The question is at which strain along [11-20] under uniaxial stress the density of Si9Sn5 (R3m) comes to 4.009 g/cm³, within 0.004 g/cm³. It is settled by PET-OMAD-S calculations run in UPET. Calculations are available at -2.4, -1.2, 0, +1.2 and +2.4 % and at no other settings.

Run one is at +1.2 % and gives 4.027 g/cm³.

Current result too high, and stretching a crystal usually lowers its density, so the search moves to +2.4 %. Result: 4.008 g/cm³. The search ends with this run, as the result lies within the tolerance.